Using PBE in GPAW 26.7.0, the change in volume per atom is calculated for candidates from a set of 12 point defects in crystals that contain arsenic, one after another, until one reaches 0.85 % within 0.20 %. The following table summarizes the distance to the site's neighbours of the candidates, as obtained in earlier calculations.

| candidate | crystal structure | defect | mean distance to neighbours (Å) |
|---|---|---|---|
| CsY2AsC | P4mm | 25% Ca, +1% biaxial strain in the (001) plane | 2.578 |
| ZnGeAs2 | I-42d | Se-doped, cell of 32 atoms | 2.579 |
| FeAs2 | Pnnm | 12.5% P | 2.341 |
| Al4In3As3P4 | R3m | Se-doped, cell of 42 atoms | 2.586 |
| AlInSbAs | R3m | 25% Se | 2.846 |
| CaGa2As2 | R-3m | Cd-doped, cell of 35 atoms | 2.658 |
| Na4AsBr | I4/mmm | Te-doped, cell of 24 atoms | 3.092 |
| Ti2GaAs3 | P-6m2 | Cd-doped, cell of 24 atoms | 2.914 |
| Ga4InAs5 | R3m | Sn-doped, cell of 30 atoms | 2.688 |
| In4As3P | P-43m | Ge-doped, cell of 32 atoms | 2.628 |
| BaCa2AsP | P4mm | Te-doped, cell of 30 atoms | 3.109 |
| Al2Ga3InAs6 | P3m1 | Pb-doped, cell of 48 atoms | 2.754 |

Earlier results for point defects in crystals that contain arsenic indicate that the distance to the site's neighbours and the change in volume per atom mostly rise together. Candidates with a larger distance to the site's neighbours are therefore expected to have a larger change in volume per atom.

The first candidate is Se-doped Al4In3As3P4, whose change in volume per atom comes out as 0.61 %.

The value falls short of the target. The next choice is Cd-doped CaGa2As2, which has a larger distance to the site's neighbours of 2.658 Å, and the calculation gives 0.83 %.

Since this result is within the tolerance of the target value, the search among the candidates is complete.